We want to find the pressure at which ZnSnO2 (Pm) has a lattice parameter b of 3.159 Å, to within 0.020 Å, using PBEsol in CP2K 2026.2. The settings open to us are 0, 4, 8 and 16 GPa, and no runs are possible in between.

At 0 GPa, the first calculation yields 3.510 Å. Our current value is too high. Physics points the way here: pressure usually shortens the lattice parameters. Following that, we moved to 8 GPa and obtained 3.288 Å.

Drawing a straight line through the last two results puts the target near 12.6 GPa, so we run at 16 GPa, the closest setting available, and get 3.172 Å. This meets the tolerance, and the search is finished.